At what pressure does the lattice parameter b of HgBr2 (Cmc2_1) come to 6.9181 Å, within 0.0070 Å? Calculations with rev-vdW-DF2 in Quantum ESPRESSO provide the answer. Only a fixed set of settings could be run, namely 0, 1.5, 3 and 4.5 GPa.

The first run, at 3 GPa, gave 6.8979 Å. The last result was too low, and because pressure usually shortens the lattice parameters, the following run used 0 GPa. It returned 6.9586 Å.

According to a linear estimate, the target lies at about 2.0 GPa. The run at 1.5 GPa, as close to this as the settings allow, gave 6.9154 Å. Since this value lies within the tolerance, no further runs were needed, and the search took three runs in total.